We seek, among 10 crystals of space group Fmm2, one whose transverse speed of sound is 1.6 km/s within 0.1 km/s, calculating the transverse speed of sound of one candidate at a time with PBEsol in the unnamed plane-wave code. The volume per atom of each candidate is known from earlier calculations:

```
candidate     volume per atom (Å³)
ZnCu2PbSe2S2                  21.7
In2Ag2TeSe3                   28.6
CdCu2SiSe2S2                  20.2
Si3Ge4SnC8                    11.7
ZnAg2GeSe2S2                  22.5
GaCd2AgSe2S2                  24.4
In2Ag2Te3Se                   31.5
Ta3MoSi2                      15.4
Nb4C3N                        11.1
Si3Sn                         24.5
```

Trend for crystals of space group Fmm2 from earlier results: larger volume per atom, mostly lower transverse speed of sound. The candidates are chosen accordingly.

Starting with Si3Sn, the transverse speed of sound comes out as 3.2 km/s.

Above the target, so the choice moves to a larger volume per atom. In2Ag2Te3Se (31.5 Å³) gives 1.5 km/s.

1.5 km/s for In2Ag2Te3Se is within the tolerance. Search finished after two runs.